To find the biaxial strain in the (0001) plane that brings the density of La2CrNiO6 (R-3) to 6.922 g/cm³ (within 0.010 g/cm³), I ran a series of PBEsol calculations in Quantum ESPRESSO 7.5. My runs are limited to 0, +1, +2 and +3 %, with nothing in between.

At 0 % the first calculation gives 7.082 g/cm³. The result so far is too high, and stretching a crystal usually lowers its density. That points to +1 %, and the run there gave 7.002 g/cm³.

A straight line through the last two runs reaches the target at about +2.0 %. The nearest setting I can use is +2 %, which gives 6.925 g/cm³. This is close enough to 6.922 g/cm³, so no further runs were needed.